# A search over crystals of space group I4/mmm for a given density

We search 10 crystals of space group I4/mmm for one whose density equals 9.55 g/cm³ within 0.20 g/cm³. Each candidate requires a calculation with LDA, carried out in VASP.

The table below lists the candidates together with their mean atomic mass, which is already known.

| candidate | mean atomic mass (u) |
|---|---|
| YIr2Si2 | 106 |
| Ni | 59 |
| Sn3PbTe2Se2 | 122 |
| CuPd3 | 96 |
| LiTi2 | 34 |
| WSi2 | 80 |
| Ba3Fe2O6 | 56 |
| HfTi6N7 | 40 |
| HfNb2CN2 | 67 |
| AlCuPd2 | 76 |

The choice is guided by earlier results for crystals of space group I4/mmm, which show that those with a higher mean atomic mass mostly have a higher density. For YIr2Si2, taken first, the result is 11.01 g/cm³. The value is above the target, which points to a lower mean atomic mass. Accordingly, WSi2 (mean atomic mass 80 u) is calculated and gives 10.03 g/cm³. According to a straight line through the last two points, the target lies at a mean atomic mass of about 67 u. The remaining candidate closest to this is HfNb2CN2 (67 u), giving 10.34 g/cm³. Against expectation, the result for HfNb2CN2 is further from the target than before. Other factors besides the mean atomic mass must play a role. We continue. Since the value lies above the target, Ni follows, with its lower mean atomic mass of 59 u. It yields 9.62 g/cm³. This agrees with the target of 9.55 g/cm³ within the tolerance, which identifies the crystal sought after four runs.